The workflow calculates the band gap of 11 films that contain mercury, one at a time. It stops when a result lies within 0.07 eV of 1.84 eV. The calculations use r2SCAN in the unnamed code.

For each candidate, the mean nearest-neighbour distance is already known from earlier calculations. The table shows these values.

| candidate | crystal structure | film | mean nearest-neighbour distance (Å) |
|---|---|---|---|
| HgGeS(11-20) | P3m1 | 10.7 Å | 2.516 |
| ZnCd2Hg2S5(010) | Cm | 6.1 Å | 2.412 |
| Al21Ag5Hg2(11-20) | – | 10 Å, Hg at the surface | 2.736 |
| Th4AgHg(101) | – | 9 Å, Hg at the surface | 3.096 |
| GaHgSbTe(11-20) | R3m | 4.4 Å | 2.640 |
| HgCdTe2(11-20) | P3m1 | 9.2 Å | 2.783 |
| MgHgS2(110) | P4/mmm | 16.3 Å | 2.640 |
| ZnCd2Hg3Te3S3(010) | Cm | 6.5 Å | 2.520 |
| Mg2Zn2HgSe5(100) | I-4m2 | 4.1 Å | 2.436 |
| MgZn2Hg2Te5(100) | I-4m2 | 4.5 Å | 2.652 |
| HgSO4(100) | Pmn2_1 | 9.8 Å | 1.610 |

In earlier results for films that contain mercury, the mean nearest-neighbour distance and the band gap mostly move in opposite directions. Candidates with a larger mean nearest-neighbour distance are therefore expected to have a smaller band gap. This guides the choice. The search starts with ZnCd2Hg3Te3S3(010). The result is 1.27 eV. This result is too low. The next candidate therefore has a smaller mean nearest-neighbour distance. It is ZnCd2Hg2S5(010), with a mean nearest-neighbour distance of 2.412 Å. Its result is 1.76 eV. The target is higher than this result. The next choice is HgSO4(100), whose mean nearest-neighbour distance is smaller, at 1.610 Å. It gives 1.84 eV. The target of 1.84 eV is met by this crystal. The search stops after three runs.